We look among 10 crystals that contain selenium for one with a bulk modulus of 64.34 GPa, to within 1.00 GPa. Each candidate is calculated separately with MACE-MPA-0 in MACE.

The table below lists the volume per atom of each candidate, taken from earlier calculations.

```
candidate,volume per atom (Å³)
BeCdSeS (P3m1),21.5
In2SeS (P4/nmm),24.6
SnPb4Se2S3 (I4/mmm),28.1
Zn2TeSe (R3m),26.7
Zr2Hf2SeS7 (Cm),24.2
TaNbSe8 (P422),23.1
ScSe (rock salt),20.3
VInSe4 (P2_1/c),22.4
ScAl2InSe6 (R3),23.1
La3Y3TaNbSe14 (P1),27.0
```

Among crystals that contain selenium, a larger volume per atom has mostly gone with a lower bulk modulus in earlier results, and this guides which candidate to try next. The first candidate is Zr2Hf2SeS7, and its bulk modulus comes out at 37.17 GPa. To bring the value up toward the target, we try a smaller volume per atom. ScSe, at 20.3 Å³, gives 72.47 GPa. According to a straight line through the two most recent results, the target corresponds to a volume per atom of about 21.2 Å³. The candidate closest to this value is BeCdSeS, with 21.5 Å³, and it produces 57.80 GPa. Result of the search: no match. The values computed so far, read against the search rule, place the required volume per atom between 20.3 Å³ and 21.5 Å³. None of the candidates we have not yet tried lies in that range. The value for BeCdSeS, 57.80 GPa, was the closest.